Finding a crystal with a wanted minimum direct gap among crystals that contain tin

The question here is which of 9 crystals that contain tin has a minimum direct gap of 1.0 eV, within 0.1 eV. The minimum direct gap is calculated one candidate at a time with r2SCAN in the unnamed code. Before these calculations, the crystal structures were relaxed with rVV10, which is another method.

For every candidate, the mean atomic mass is already available, as shown below.

```
candidate,mean atomic mass (u)
GeSnS2 (Pmn2_1),64
GeSnF4 (P2_1),45
SnS2 (CdI2 type),61
ZnSnTeSe (R3m),98
GeSnSe2 (Pmn2_1),87
Ge3SnSe2S2 (Pm),70
SnSe (Pnma),99
MgSn3O4 (P4mm),56
Ge4Sn4TeSe7 (Pm),90
```

Earlier results for crystals that contain tin show that those with a higher mean atomic mass mostly have a lower value of the minimum direct gap. This was used to guide the choice of candidates.

The first calculation is for GeSnS2 and gives 1.4 eV.

This is too high, so the next candidate has a higher mean atomic mass: Ge3SnSe2S2, with 70 u. It gives 1.3 eV.

A straight line through the two latest results points to a mean atomic mass near 88 u. The remaining candidate closest to this is GeSnSe2 (87 u). The calculation yields 1.0 eV.

Since this lies within the tolerance, this crystal is the one being searched for.